### Search over volume per atom for a target band gap of CdTe (zinc blende)

The aim was to find the volume per atom at which the band gap of CdTe (zinc blende) reached 1.07 eV, within 0.02 eV. Each run was an r2SCAN+rVV10 calculation in VASP 6.6.1. No runs were possible at settings other than 32.922, 34.62, 35.624 and 36.662 Å³.

The starting point was 36.662 Å³, where the value came out as 0.99 eV. The value from the first run, made at the edge of the available settings, was too low. This left settings on one side only. 34.62 Å³ came next and gave 1.17 eV. The straight line through the two latest points met the target at about 35.8 Å³. At 35.624 Å³, the nearest available setting, the result was 1.08 eV. That value was close enough to 1.07 eV, and the search stopped there, having taken three runs.